Matching a required change in volume per atom within a set of sodium-doped crystals

The question is which of 13 sodium-doped crystals has a change in volume per atom of 1.8 %, within 0.1 %. The change in volume per atom is calculated for one candidate at a time with PBEsol in the unnamed plane-wave code.

The following table lists the previously calculated distance to the site's neighbours of each candidate.

| candidate | crystal structure | defect | mean distance to neighbours (Å) |
|---|---|---|---|
| SrO2 | Cmcm | Na-doped, cell of 48 atoms | 2.54 |
| SiC | P6_3mc | Na-doped, cell of 32 atoms | 2.23 |
| MgAl2O4 | Cmcm | Na-doped, cell of 42 atoms | 2.23 |
| AlN | wurtzite | Na-doped, cell of 48 atoms | 2.20 |
| BiFeO3 | R3c | Na-doped, cell of 40 atoms | 2.22 |
| BaSi2 | Pnma | Na-doped, cell of 24 atoms | 2.99 |
| Au | fcc | Na-doped, cell of 27 atoms | 2.88 |
| HfW2 | cubic Laves | Na-doped, cell of 24 atoms | 3.17 |
| CaMoO4 | I4_1/a | Na-doped, cell of 48 atoms | 2.50 |
| CdSbS2Br | C2/m | Na-doped, cell of 30 atoms | 2.82 |
| Sc4C3 | I-43d | Na-doped, cell of 28 atoms | 2.43 |
| Hf2Ti5NbSi8 | Pmm2 | Na-doped, cell of 32 atoms | 2.92 |
| ZrO2 | P2_1/c | Na-doped, cell of 24 atoms | 2.34 |

The choice was guided by a trend seen in earlier results for sodium-doped crystals: a larger distance to the site's neighbours mostly comes with a smaller change in volume per atom.

For Na-doped MgAl2O4, taken as the first candidate, 1.0 % is obtained. To bring the result up, Na-doped AlN was tried, having a smaller distance to the site's neighbours of 2.20 Å. It gives 1.9 %. This is therefore the crystal that was being looked for, with the target of 1.8 % met within tolerance.